## Finding a crystal with a target minimum direct gap among crystals of three elements

Which of 15 crystals of three elements reaches a minimum direct gap of 5.13 eV within 0.10 eV? I address this with r2SCAN calculations in the unnamed plane-wave code, one candidate after another.

The table gives the mean nearest-neighbour distance of every candidate, as obtained in earlier calculations.

| candidate | structure | mean nearest-neighbour distance (Å) |
|---|---|---|
| KSbS2 | R-3m | 2.887 |
| Hf3TiO8 | I-42m | 1.972 |
| Zn2CdTe3 | I-4m2 | 2.687 |
| In7As6P | R3m | 2.625 |
| GeSnO4 | I4_1/a | 1.826 |
| ZrHf3O8 | P1 | 2.062 |
| HfSnO4 | Pmma | 1.973 |
| HfTi3O8 | P-42m | 1.901 |
| GaI3O9 | P6_3 | 1.827 |
| Si3CO8 | C2 | 1.516 |
| ZrIn2F6 | C2/m | 2.125 |
| LaYO3 | P3m1 | 2.328 |
| Sc2Si2O7 | C2/m | 1.708 |
| TaVO5 | P2_1/m | 1.784 |
| SiGeO4 | P2 | 1.651 |

Earlier results for crystals of three elements show that those with a larger mean nearest-neighbour distance mostly have a smaller minimum direct gap. I use this trend to guide the choice of the next candidate. A first calculation for TaVO5 yields 2.12 eV. Since the value is too low, the next candidate should have a smaller mean nearest-neighbour distance. I take SiGeO4 (1.651 Å), which yields 5.16 eV. This crystal matches the target of 5.13 eV within the tolerance, so it is the one I was looking for. The search took two runs.